Here we search for the thickness of a film with (11-20) faces that brings the ionisation energy of GaAs (wurtzite) to 4.93 eV, to within 0.02 eV. Each trial is a calculation with RPBE in GPAW 26.7.0. It is important to know that the atomic positions and cell shapes came from an earlier relaxation with r2SCAN. Only 4.1, 6.1, 8.1 and 10.2 Å are available as settings for the runs, and any answer must be chosen from among them.

The first run is made at 4.1 Å and gives a value of 5.29 eV. Since the first run sat at the edge of the available settings and its value was too high, all remaining candidates lie on one side. Of these, 6.1 Å comes next, and it gives 5.16 eV. The value moved toward the target without reaching it, so we take a further step to 10.2 Å. The result is 4.94 eV. The result lies within the tolerance, which means the search is finished. Reaching 4.93 eV took three runs.

All the runs from this walk-through are gathered in the next table, listed from first to last.

| thickness (Å) | ionisation energy (eV) |
|---|---|
| 4.1 | 5.29 |
| 6.1 | 5.16 |
| 10.2 | 4.94 |